## Adjustment of biaxial strain in the (001) plane to a target density in Si4SnC5 (Imm2)

The question is at which biaxial strain in the (001) plane the density of Si4SnC5 (Imm2) reaches 4.225 g/cm³, within 0.005 g/cm³. It is answered by calculations with MACE-MPA-0 in MACE 0.3.16. At settings other than -1, -0.5, 0, +0.5 and +1 %, no runs could be done.

Starting at 0 %, one obtains 4.177 g/cm³. It is known that stretching a crystal usually lowers its density. With the current value too low, the search therefore moves to −1 %, where the result is 4.224 g/cm³. The deviation from the target is now within the tolerance, and the search is concluded.